Goal: an ionisation energy of 7.8 eV, to within 0.1 eV. The candidates are 14 films with (100) faces. WC calculations in GPAW are run for one at a time. All structures come from an earlier relaxation with r2SCAN. The band gap of every candidate is known from earlier calculations. Here they are.

\begin{tabular}{lrrr}
\hline
candidate & crystal structure & film & band gap (eV) \\
\hline
GaAlN2(100) & Pca2\_1 & 13.6 Å & 2.247 \\
RbO(100) & Immm & 4.2 Å & 1.017 \\
Ag2S3(100) & Fdd2 & 6.0 Å & 0.836 \\
TiWO5(100) & Pmn2\_1 & 5.7 Å & 1.508 \\
SiGe(100) & Ama2 & 9.8 Å, H-capped & 0.989 \\
Ga3In2Sb5(100) & Imm2 & 6.7 Å & 0.240 \\
Ga5As2P3(100) & C2 & 17.5 Å & 1.055 \\
GaTlSe2(100) & I4/mcm & 8.0 Å & 0.804 \\
Pb4Te3S(100) & C2/m & 21.8 Å & 0.711 \\
PbSbS2Br(100) & C2/m & 6.8 Å & 0.223 \\
Al2InSb3(100) & I-4m2 & 11.1 Å & 0.533 \\
SiGeO4(100) & Cmmm & 9.1 Å & 2.458 \\
Al4InSb4P(100) & I-4 & 19.2 Å & 0.659 \\
TiO2(100) & rutile & 11.5 Å & 2.067 \\
\hline
\end{tabular}

A rule from earlier results applies to films with (100) faces. Those with a larger band gap mostly have a higher ionisation energy. So the band gap guides the choice. The search begins with TiO2(100). It gives 7.6 eV. This falls short. A larger band gap should help, so GaAlN2(100) is tried. Its band gap is 2.247 eV, its result 5.7 eV. GaAlN2(100) did not follow the trend. Its result lies further from the target. Clearly band gap is only part of the picture. The search goes on. To bring the value up, a crystal with a larger band gap is chosen: SiGeO4(100), at 2.458 eV. It gives 7.8 eV. The result matches 7.8 eV within the tolerance. The search among the crystals stops here.